# The transverse strain of HfNb2MoC4 (C2/m) as a function of strain along [001] under uniaxial stress, with a search for a target value

The question is which strain along [001] under uniaxial stress brings the transverse strain of HfNb2MoC4 (C2/m) to -0.346 % within 0.040 %. I calculate this with PET-MAD-S 1.6 in UPET. My calculations cover -1.5, -0.75, +0.75 and +1.5 % and nothing else.

At -0.75 %, the first result is 0.213 %.

So far the result is too high, and a crystal that is stretched in one direction usually shrinks across it. I therefore tried +0.75 % next and got -0.215 %.

The last two runs, joined by a straight line, point to about +1.21 %. I take +1.5 % as the nearest setting and obtain -0.431 %.

None of the available settings gives a result within the tolerance. The target of -0.346 % sits between the values for +0.75 % and +1.5 %, which are neighbours. Of the two, +1.5 % is closer, at -0.431 %. Drawing a straight line between them, I estimate the target at about +1.20 %.